# Locating a wanted longitudinal speed of sound among crystals of space group Immm

The task is to find which of 12 crystals of space group Immm has a longitudinal speed of sound of 8.301 km/s, to within 0.100 km/s. Calculations with MACE-MPA-0 in MACE give the longitudinal speed of sound of one candidate at a time. The following table reports the mean nearest-neighbour distance of each candidate as known from earlier calculations.

```
candidate  mean nearest-neighbour distance (Å)
Ba2Sn3                                  3.2760
Sc3SN2                                  2.2436
Cu2Ru                                   2.5201
MoB4                                    1.8958
Ti2GeSnO8                               1.9472
Nb2NiSi2                                2.4213
Sr3Cd2O5                                2.2936
CoPt2Si6                                2.3755
CoRu2Si6                                2.3378
Y3SbP2                                  2.8431
PdRh2                                   2.7171
Y3As2P                                  2.8731
```

Earlier results for crystals of space group Immm show that those with a larger mean nearest-neighbour distance mostly have a lower longitudinal speed of sound, and this guides the choice of the next candidate.

For the first candidate, Ba2Sn3, the calculation gives 2.844 km/s.

To raise the result, the next candidate is Sc3SN2, whose mean nearest-neighbour distance of 2.2436 Å is smaller. It gives 8.365 km/s.

With this result, the search has found the crystal it looks for.